# Finding the biaxial strain in the (11-20) plane that gives GeSn4Te4S (R3m) a chosen volume per atom

The biaxial strain in the (11-20) plane is varied until the volume per atom of GeSn4Te4S (R3m) comes to 31.9 Å³, within 0.1 Å³. The runs use PBE in VASP 6.6.1. Only 0, +1, +2 and +3 % are possible as settings for the runs.

The first setting is +1 %, and it gives 31.0 Å³. So far the result is too low. It is known that stretching a crystal usually gives it more volume. This points to +2 % as the next setting, which gives 31.5 Å³. A straight line through the last two runs reaches the target at about +2.8 %. The nearest available setting is +3 %, which gives 31.9 Å³. That meets the target within the tolerance, so the search finishes with three runs.